**Searching crystals of space group P-4m2 that contain nitrogen for a given band gap**

The runs below search 8 crystals of space group P-4m2 that contain nitrogen for one whose band gap is 0.32 eV, allowing 0.08 eV either way. Each run covers one candidate and uses WC in SIESTA 5.4.2. The table below lists the mean atomic mass of each candidate, which was known before the search began.

\begin{tabular}{lr}
\hline
candidate & mean atomic mass (u) \\
\hline
GaAlN2 & 31 \\
GaInN2 & 53 \\
ScAlN2 & 25 \\
In4Sb3N & 105 \\
YGaN2 & 47 \\
ScGaN2 & 36 \\
In2PN & 69 \\
B2AsN & 28 \\
\hline
\end{tabular}

Among crystals of space group P-4m2 that contain nitrogen, earlier results suggest that the band gap mostly falls as the mean atomic mass rises. The search uses this to choose the next candidate.

The first candidate is In4Sb3N, and its band gap comes out as 0.00 eV.

That is below the target. The next candidate therefore has a lower mean atomic mass: In2PN, at 69 u, which gives 0.00 eV.

The last result is too low, so a crystal with a lower mean atomic mass is next: GaInN2, whose mean atomic mass is 53 u. It gives 0.31 eV.

This is the crystal that was looked for, found after three runs.